## Screening crystals that contain oxygen by volume per atom

Among 11 crystals that contain oxygen, we look for one with a volume per atom of 8.428 Å³ ± 0.200 Å³. Candidates are calculated one by one with r2SCAN in VASP.

Already known for every candidate is its mean atomic mass:

\begin{tabular}{lr}
\hline
candidate & mean atomic mass (u) \\
\hline
Re2WO9 (P-3m1) & 58 \\
ScTaO4 (Pc) & 48 \\
Al2SiO5 (C2/c) & 20 \\
Y2O3 (Pbcn) & 45 \\
La2ScBiO6 (Fm-3m) & 63 \\
CsSbO3 (cubic perovskite) & 61 \\
La3Al2FeO9 (Cmmm) & 45 \\
RuBiO3 (R3c) & 72 \\
Zn2AsHO5 (P-1) & 32 \\
K3AuO (Pm-3m) & 66 \\
NaLaZr2O6 (P4/mmm) & 44 \\
\hline
\end{tabular}

For crystals that contain oxygen, a higher mean atomic mass has mostly gone with a larger volume per atom in earlier results, and the choice follows this.

1. ScTaO4 is calculated first and gives 10.915 Å³.
2. To lower the result, the next crystal has a lower mean atomic mass: NaLaZr2O6, 44 u, giving 13.937 Å³.
3. NaLaZr2O6 moved the result away from the target, against the rule of thumb. So mean atomic mass is not all that counts. The search continues. To lower the result, the next crystal has a lower mean atomic mass: Zn2AsHO5, 32 u, giving 11.566 Å³.
4. The value exceeds the target, so the choice moves to a lower mean atomic mass. Al2SiO5 (20 u) gives 8.422 Å³.

This crystal meets the target 8.428 Å³, and the search ends.